### A search of crystals that contain bismuth for a prescribed band gap

Among 11 crystals that contain bismuth, we seek a crystal whose band gap equals 1.741 eV to within 0.100 eV. Candidates are calculated one after the other with PBE, using CP2K. Earlier calculations provide the formation energy for all candidates. These values are collected below.

<table>
<tr><th>candidate</th><th>formation energy (eV/atom)</th></tr>
<tr><td>TaNbBiAs (Imm2)</td><td>-0.0335</td></tr>
<tr><td>La2GaBiBr3 (P4/mmm)</td><td>-1.0474</td></tr>
<tr><td>Sr3BiAs (Pm-3m)</td><td>-0.8820</td></tr>
<tr><td>LuYBiAs (R3m)</td><td>-1.1564</td></tr>
<tr><td>LaSc2BiO6 (R32)</td><td>-2.8284</td></tr>
<tr><td>Li3Bi (Fm-3m)</td><td>-0.5302</td></tr>
<tr><td>Ag2Bi (P6/mmm)</td><td>0.1555</td></tr>
<tr><td>Li2Pd4BiAsO8 (P4mm)</td><td>-0.9908</td></tr>
<tr><td>Ca2TaBiO6 (P2_1/c)</td><td>-2.4201</td></tr>
<tr><td>ZnSiBi2O6 (R3)</td><td>-1.5699</td></tr>
<tr><td>KTi2BiO6 (Pmm2)</td><td>-2.4541</td></tr>
</table>

Among crystals that contain bismuth, a higher formation energy has mostly gone with a smaller band gap in earlier results, and the choice is made accordingly.

1. The search begins with Ca2TaBiO6. Its band gap is 0.686 eV.
2. Too low a result calls for a lower formation energy. The candidate LaSc2BiO6, at -2.8284 eV/atom, gives 1.688 eV.

The crystal thus meets the target of 1.741 eV, and no further candidate is examined.